This search asks which of 10 crystals that contain zinc has a mean nearest-neighbour distance of 2.671 Å to within 0.030 Å. Candidates are calculated one by one with LDA, using SIESTA 5.4.2.

We already know the mean atomic mass of all candidates. It is listed here.

```json
[
  {"candidate": "Zn5Te3Se2", "structure": "I-4m2", "mean atomic mass (u)": 87},
  {"candidate": "ZnNiPt2", "structure": "C2/m", "mean atomic mass (u)": 129},
  {"candidate": "LiYZn6P5", "structure": "I4mm", "mean atomic mass (u)": 49},
  {"candidate": "ZnHgS2", "structure": "R3m", "mean atomic mass (u)": 83},
  {"candidate": "NbZn3", "structure": "Cu3Au type", "mean atomic mass (u)": 72},
  {"candidate": "MgZnGe2O6", "structure": "R3", "mean atomic mass (u)": 33},
  {"candidate": "Zn3Cd3Te5Se", "structure": "P3m1", "mean atomic mass (u)": 104},
  {"candidate": "MgZnO2", "structure": "Cm", "mean atomic mass (u)": 30},
  {"candidate": "Zn5Se4S", "structure": "R3m", "mean atomic mass (u)": 67},
  {"candidate": "Zn5TeSe4", "structure": "I-4m2", "mean atomic mass (u)": 77}
]
```

For crystals that contain zinc, earlier results suggest that the mean atomic mass and the mean nearest-neighbour distance tend to rise together. That helps in choosing which candidate to try.

1. For MgZnO2, the first candidate, the mean nearest-neighbour distance is 1.949 Å.
2. The result is below the target. Next is Zn3Cd3Te5Se, with a higher mean atomic mass of 104 u, which gives 2.651 Å.

The search ends here, since this crystal is the one sought.